**Ni2CuSn (Heusler): share of Ni replaced by Pd required for a target density of states near the Fermi level**

Calculations with r2SCAN in GPAW 26.7.0 determine at which share of Ni replaced by Pd the density of states near the Fermi level of Ni2CuSn (Heusler) reaches 0.530 states/eV per atom within 0.008 states/eV per atom. Calculations are available only at 0, 25, 50, 87.5 and 100 %.

At 0 %, the first run yields 0.559 states/eV per atom.

With the first run at an end of the range and its value too high, the remaining candidates all lie on one side. 50 % comes next and yields 0.493 states/eV per atom.

From a straight line through the last two results, the target lies at about 22 %. We run at 25 %, the nearest setting available, and obtain 0.532 states/eV per atom.

This is within tolerance of the target, and the search ends.